The aim is a shortest interatomic distance of 1.835 Å (tolerance 0.001 Å) for Ga2O3 (C2/m), to be reached by adjusting the biaxial strain in the plane normal to [001]. All runs are carried out with the unnamed plane-wave code at the PBE level. Runs are limited to the following settings: -4.81, -1.11, 0, +2.43 and +3.75 %.

At 0 %, a value of 1.858 Å is obtained.

Because stretching a crystal usually moves its atoms apart, a value that is too high indicates on which side the search should continue. Accordingly, −1.11 % is tried next, and 1.852 Å is obtained.

A straight line through the last two runs reaches the target at about −4.3 %. The nearest available setting, −4.81 %, gives 1.835 Å.

The target of 1.835 Å is thus reached within the tolerance, and the search ends here.